Among 9 crystals of space group Pm that contain boron, I looked for one with a formation energy of -0.333 eV/atom, within 0.040 eV/atom, calculating one at a time with PBE in Quantum ESPRESSO 7.5.

Each candidate's mean atomic mass was known in advance:

```
candidate,mean atomic mass (u)
Al2GaBP4,32
Al3BN4,18
In3BN4,51
Al2GaBN4,24
Fe2CoNiB4,34
Al2GaBAs4,54
AlGa2BN4,29
AlGaB2N4,22
Al2GaBSb4,78
```

Among crystals of space group Pm that contain boron, a higher mean atomic mass has mostly gone with a higher formation energy in earlier results. That steered which candidate I picked next.

First up was In3BN4, with a result of 0.128 eV/atom. With the result too high, AlGa2BN4 came next because of its lower mean atomic mass (29 u). It gave -0.660 eV/atom. Going by a straight line through the last two results, a mean atomic mass of about 38 u should hit the target. That made Fe2CoNiB4, with 34 u, the next choice, and it gave -0.336 eV/atom. That matches the target of -0.333 eV/atom, so the search among the crystals ended here after three runs.